Suppose we need the volume per atom of Mg2Pb (antifluorite) to be 27.812 Å³, within 0.050 Å³. We find the biaxial strain in the (001) plane that achieves this by calculating with PBE in VASP at one setting after another. Runs were not possible at arbitrary settings. We could use -1.5, -0.75, 0, +0.75 and +1.5 % and no others.

To start, we try 0 %, which gives 27.548 Å³. The result so far is too low. Since stretching a crystal usually gives it more volume, the next setting should lie on the side that corrects this, so we ran +1.5 %, which gave 28.037 Å³. A straight line through the last two runs reaches the target at about +0.81 %. The nearest available setting is +0.75 %, which gives 27.794 Å³. That is close enough to the target of 27.812 Å³, and no further runs were needed. In total the search took three runs.